# Which of the crystals that contain bismuth has the desired minimum direct gap

Which of 12 crystals that contain bismuth has a minimum direct gap of 2.409 eV, within 0.090 eV? To answer this, LDA calculations are run in GPAW 26.7.0 on one candidate after another. The crystal structures used here had been relaxed beforehand with r2SCAN.

For all candidates the mean atomic mass is available in advance, as shown below.

| candidate | structure | mean atomic mass (u) |
|---|---|---|
| ScGe4Bi3Te10 | Pm | 124.36 |
| K3BiCl6 | Fm-3m | 53.90 |
| BiPS4 | Cmcm | 61.37 |
| Na3BiO4 | P2/c | 42.74 |
| CuBiSeO | P4/nmm | 91.87 |
| KHf2BiO6 | I-42m | 70.11 |
| CuBiO2 | Immm | 76.13 |
| InAu2BiO4 | P-3m1 | 97.72 |
| NaSn2BiO6 | P4/mmm | 56.54 |
| SrBi2O6 | P-31m | 66.84 |
| Rb2AgBiCl6 | Fm-3m | 70.05 |
| LiBiO3 | R-3c | 52.78 |

Earlier results for crystals that contain bismuth indicate that a higher mean atomic mass mostly goes together with a smaller minimum direct gap. The choice of candidates was based on this.

1. The search begins with InAu2BiO4, for which the calculation gives 1.156 eV.
2. The value falls short of the target, and the search therefore moves to a lower mean atomic mass. For KHf2BiO6, with a mean atomic mass of 70.11 u, the result is 2.397 eV.

The result agrees with the target of 2.409 eV within the tolerance, and the search among the crystals ends here.